Tuning the mean nearest-neighbour distance of Al2PN (P3m1) through the biaxial strain in the (0001) plane

The mean nearest-neighbour distance of Al2PN (P3m1) is to be brought to 2.015 Å, within 0.001 Å, by choosing the biaxial strain in the (0001) plane. Calculations use PBEsol+D3(BJ) in SIESTA. Only the settings -2, -1, 0, +1 and +2 % are available for calculation.

Run 1 is at 0 % and gives 2.021 Å.

The search has so far given a value that is too high. We used the fact that stretching a crystal usually moves its atoms apart to choose the next setting. That setting is -1 %. The result is 2.015 Å.

This is within the tolerance. The search is complete.